Among 12 films with (10-10) faces, one is sought whose surface energy equals 2.513 J/m² within 0.080 J/m². The candidates are calculated one after the other with PBE in the unnamed code. The values of mean nearest-neighbour distance from earlier calculations are collected in the following table.

| candidate | crystal structure | film | mean nearest-neighbour distance (Å) |
|---|---|---|---|
| LiZrTa(10-10) | P6_3/mmc | 8.2 Å | 2.6882 |
| In6Sb3AsP2(10-10) | P31m | 13.4 Å | 2.6550 |
| Al5W(10-10) | P6_322 | 12.8 Å | 2.6950 |
| HfNbAlC(10-10) | P-3m1 | 5.5 Å | 2.3184 |
| TaNb5N6(10-10) | P-62m | 4.4 Å | 2.1173 |
| NbReSi(10-10) | P-62m | 17.9 Å | 2.5277 |
| Al6As5P(10-10) | P31m | 12.1 Å | 2.4262 |
| SrCu4As2(10-10) | R-3m | 6.1 Å | 2.4920 |
| PdPtSi(10-10) | P-62m | 5.6 Å | 2.4061 |
| HfN(10-10) | NiAs type | 10.9 Å | 2.2327 |
| ZrHf5N6(10-10) | P-62m | 9.5 Å | 2.1860 |
| GaAs(10-10) | wurtzite | 10.5 Å | 2.4506 |

The choice is guided by earlier results for films with (10-10) faces: where the mean nearest-neighbour distance is larger, the surface energy mostly takes a smaller value.

For TaNb5N6(10-10), the first candidate, the calculation gives 2.867 J/m². Since the value is too high, a candidate with a larger mean nearest-neighbour distance is chosen, namely ZrHf5N6(10-10) (2.1860 Å). The calculation gives 2.519 J/m². This lies within the tolerance, and the crystal is accordingly the one sought.